Calculations with PBE in the unnamed code were used to determine the uniaxial strain along z at which the band gap of ZnSiP2 (chalcopyrite) reaches 1.15 eV, within 0.01 eV. No settings other than -3, -2.25, -1.5, -0.75 and 0 % were considered in the calculations.

The search is started at 0 %, where 1.36 eV is obtained.

The extreme setting used first gave too high a value. Consequently, only the settings on one side were left to be tried, and the run with -1.5 % followed, yielding 1.22 eV.

The target is estimated at about -2.25 % by a straight line through the two latest runs. The nearest setting that can be used is -2.25 %, and it gives 1.15 eV.

This value lies within the tolerance, so the search was concluded after three runs.

The following table lists every run described above, in the order of execution.

```
strain (%)	band gap (eV)
0	1.36
-1.5	1.22
-2.25	1.15
```